The aim is to find the uniaxial strain along z at which the band gap of CaS (rock salt) reaches 2.14 eV, within 0.01 eV, using PBEsol calculations in the unnamed plane-wave code. The available settings are -3, -2.5, -1.5, -0.5, 0, +0.5, +1, +1.5, +2, +2.5 and +3 %, and runs at settings in between are not possible.

The search begins at 0 %, which gives 2.16 eV. Next comes +2.5 %, because the value is too high and one run alone does not tell which way to go. This gives 2.21 eV. The last change moved away from the target, and -1.5 %, on the opposite side, gives 2.10 eV. The results at -1.5 % and 0 % lie on either side of the target. A run at -0.5 %, between them, gives 2.14 eV. Being within the tolerance, this result concludes the search.